Finding the biaxial strain in the (001) plane that gives BaF2 (fluorite) a target mean nearest-neighbour distance

For BaF2 (fluorite), find the biaxial strain in the (001) plane that gives a mean nearest-neighbour distance of 2.640 Å, within 0.001 Å. Method PBEsol, program SIESTA. Settings other than -3, -2, -1 and 0 % cannot be run.

Start at 0 %, giving 2.665 Å. Value too high. Because stretching a crystal usually moves its atoms apart, the search moves to -2 %. Result: 2.648 Å. A straight line through the last two runs reaches the target near -2.9 %. The nearest available setting is -3 %, which gives 2.640 Å. That meets the target of 2.640 Å within tolerance after three runs. Search complete.